Calculations with PBE+D3(BJ), performed in the unnamed code, are used to find the biaxial strain in the (0001) plane that brings the band gap of Ga8Se5S3 (P3m1) to 1.259 eV within 0.020 eV. The settings accessible to the calculations are restricted to -1, -0.5, 0, +0.5 and +1 %.

The search is started at 0 %, which yields 1.021 eV.

This value is too low. Since a single run does not show in which direction the setting must be changed, a second calculation is performed at -1 %, which gives 1.247 eV. The result therefore agrees with the target of 1.259 eV within the tolerance, so no further runs were made. In total, two runs were required.